This memo tracks a search over 12 crystals of 5 elements. Target mean nearest-neighbour distance: 2.5866 Å, within 0.0300 Å. Runs use PET-OMat-S in UPET, one crystal at a time.

The search starts from the known mean atomic mass of each crystal, listed here.

| candidate | structure | mean atomic mass (u) |
|---|---|---|
| Ti3Co2PtSi2Ge | Amm2 | 65.0 |
| Cd2Ge2Te2SeS | Pmm2 | 92.0 |
| In12BiSb2As3P6 | P1 | 93.4 |
| MgCdWGeO6 | R3 | 48.9 |
| AlGaIn2As2N2 | Pmm2 | 63.0 |
| PtGeSb2TeSe4 | Cm | 106.1 |
| MgZnGeSnN4 | P1 | 42.1 |
| TiAl2GaSb2As2 | Pmm2 | 70.6 |
| Mg3Si2Ge2SnN8 | P1 | 31.6 |
| Hf2TaNbC2N2 | R3m | 85.4 |
| MgCdGeSnO6 | R3 | 42.4 |
| ZrTiV2Co4Si4 | Pm | 49.1 |

Earlier results on crystals of 5 elements are used here. In that group, the mean nearest-neighbour distance is mostly larger where the mean atomic mass is higher.

First candidate: Hf2TaNbC2N2. Its mean nearest-neighbour distance is 2.2420 Å. Too low. Next is a crystal with a higher mean atomic mass: PtGeSb2TeSe4, at 106.1 u. It gives 2.5932 Å. That matches the target of 2.5866 Å. This is the crystal sought.